**Candidate search for a given effective hole mass among crystals that contain sulfur**

Which of 9 crystals that contain sulfur has an effective hole mass of 0.324 mₑ, within 0.020 mₑ? The effective hole mass is calculated with GLLB-SC in GPAW 26.7.0 for one candidate at a time. Geometry relaxation was done separately, with PBE. For each candidate, the minimum direct gap is already available from earlier calculations. Values are listed below.

```
candidate    structure  minimum direct gap (eV)
Mg3Zn2Cd3S8       C2/m                     2.03
KYS2              R-3m                     5.22
ZrHfS4           P-4m2                     2.01
MgZnPbS3          Imm2                     2.53
Zn2TeS           P-4m2                     1.69
ZnPbSeS           P3m1                     2.21
Pb2TeS              Pm                     1.23
MgZnCdS3          P3m1                     3.08
Ge5Te4S             Cm                     1.07
```

Guide for the choice: in earlier results on crystals that contain sulfur, those with a larger minimum direct gap mostly had a larger effective hole mass.

Starting with Pb2TeS, the calculation gives 0.197 mₑ. That is too low. Next comes a crystal with a larger minimum direct gap: ZrHfS4, at 2.01 eV. It gives 0.487 mₑ. From a straight line through the last two points, the target corresponds to a minimum direct gap of about 1.57 eV. Zn2TeS, at 1.69 eV, comes nearest among those left and yields 0.269 mₑ. The search ended without a match. The results so far and the search rule place the wanted minimum direct gap between 1.69 eV and 2.01 eV. No untried candidate falls in that range. The closest result was for Zn2TeS, at 0.269 mₑ.